Which of 14 point defects in crystals that contain germanium has a maximum gap near the Fermi level of 2.72 eV, within 0.10 eV? The maximum gap near the Fermi level was calculated for one candidate at a time with r2SCAN in VASP 6.6.1. For each candidate, the distance to the site's neighbours has already been calculated. These values are collected below.

```
candidate    crystal structure                      defect  mean distance to neighbours (Å)
Si2GeC                   I-42d  As-doped, cell of 32 atoms                            2.394
TiGeO4                 P-42_1m  Nb-doped, cell of 24 atoms                            2.007
GeN2                      Pa-3   C-doped, cell of 24 atoms                            1.423
SiGe2Sn3N8                  Pm                     6.25% S                            2.316
SiGe4                     C2/m                    16.7% As                            2.502
GeC                zinc blende                     6.25% P                            2.267
Mg2SiGeO6                   R3  In-doped, cell of 40 atoms                            2.107
Ge2SiN4                 P2_1/m                     12.5% O                            1.907
Be2SiGeP4                  I-4   S-doped, cell of 32 atoms                            2.285
ZnGeP2                   I-42d                      25% Au                            2.396
Ge4Sn3Te6Se                 Cm  Ga-doped, cell of 42 atoms                            3.073
K2Ge2Pb2O7                 P-3  Ba-doped, cell of 39 atoms                            2.762
SiGe5N8                   R-3m   B-doped, cell of 28 atoms                            1.733
Si3Ge2                    Imm2  Sb-doped, cell of 30 atoms                            2.596
```

In earlier results for point defects in crystals that contain germanium, crystals with a larger distance to the site's neighbours have mostly shown a smaller maximum gap near the Fermi level. This observation is used to choose among the candidates.

1. Starting with S-doped Be2SiGeP4, the result is 0.96 eV.
2. To raise the result, a candidate with a smaller distance to the site's neighbours is needed. B-doped SiGe5N8, at 1.733 Å, gives 2.68 eV.

The result falls within the tolerance, so this crystal is the one that was looked for, and the search ends after two runs.